**Searching crystals of space group Imm2 for a target minimum direct gap**

Which of 11 crystals of space group Imm2 reaches a minimum direct gap of 0.986 eV, within 0.100 eV? We answer this with LAK in VASP, calculating one candidate at a time. A prior relaxation with PBE provides the crystal structures for these calculations. The mean atomic mass is available in advance for every candidate and appears in the table below.

| candidate | mean atomic mass (u) |
|---|---|
| In2Te3 | 122.49 |
| SiGe | 50.36 |
| TiAl2PbO6 | 40.50 |
| Al6GaSbAs6 | 57.35 |
| Ge3SnSe2S2 | 69.83 |
| NaLaZr2O6 | 44.03 |
| Cs2SnI4Br2 | 116.88 |
| ZrTi2GeO8 | 32.30 |
| LuScTa2O8 | 59.15 |
| YScAlN3 | 33.81 |
| Zn3Cd2TeSe4 | 86.44 |

In earlier results, crystals of space group Imm2 whose mean atomic mass is higher mostly show a minimum direct gap that is smaller. The choice of candidates relies on this.

The search begins with Zn3Cd2TeSe4, which gives 1.249 eV. Too high, so we choose Cs2SnI4Br2, whose mean atomic mass is higher at 116.88 u. Its result is 0.916 eV. The result falls within the tolerance of the target, so this crystal is the one sought, found after two runs.